**Finding the share of Si replaced by Ge at which Si3Sn (Fmm2) reaches a target Young's modulus**

Which share of Si replaced by Ge gives Si3Sn (Fmm2) a Young's modulus of 68.55 GPa, within 1.00 GPa? Runs with PBEsol in the unnamed plane-wave code are carried out until this is settled. Only the settings 0, 33.3, 66.7 and 100 % can be used in the calculations.

A first calculation is made at 0 %. The result is 90.61 GPa. An initial value above the target, obtained at the limit of the range, left settings on only one side to try. Next was 33.3 %: 82.45 GPa. A linear estimate from the last two runs places the target near 90 %. We therefore run at 100 %, the closest setting available, and obtain 69.12 GPa. With this value the target of 68.55 GPa is met within the tolerance, and the search is finished.